We want the biaxial strain in the (11-20) plane at which the maximum zone-centre phonon frequency without LO shift of B2SbAs (R3m) reaches 617.85 cm⁻¹, within 3.00 cm⁻¹, and we find it with PBEsol calculations in VASP 6.6.1. Here the calculations cover 0, +1.5, +3 and +4.5 % and no other settings.

We begin with 0 %, which gives 674.14 cm⁻¹.
Starting at an end of the range, we get a value that is too high. That leaves one direction to search in. +1.5 % comes next and gives 649.71 cm⁻¹.
We take a linear estimate through the last two runs: about +3.5 %. The nearest available setting, +3 %, gives 628.90 cm⁻¹.
A straight line through the last two runs hits the target at about +3.8 %. The nearest setting we can use is +4.5 %, and it gives 616.85 cm⁻¹.
This one lands close enough to 617.85 cm⁻¹, inside the tolerance, and the search ends.

Below, the runs appear in the order we made them, each one as described above.

| strain (%) | max. phonon at Γ, no LO shift (cm⁻¹) |
|---|---|
| 0 | 674.14 |
| 1.5 | 649.71 |
| 3 | 628.90 |
| 4.5 | 616.85 |